At which biaxial strain in the (001) plane does the effective electron mass of Zr3HfO8 (P-4m2) reach 0.900 mₑ, within 0.005 mₑ? This is determined by calculations with PBE in SIESTA 5.4.2. No settings other than -1.5, 0, +1.5 and +3 % were considered in the calculations.

The search is started at 0 %, where 0.850 mₑ is obtained. The result lies below the target. To find the direction, a second run is performed at -1.5 %, which yields 0.899 mₑ. The deviation from the target is within the tolerance. The search was therefore closed.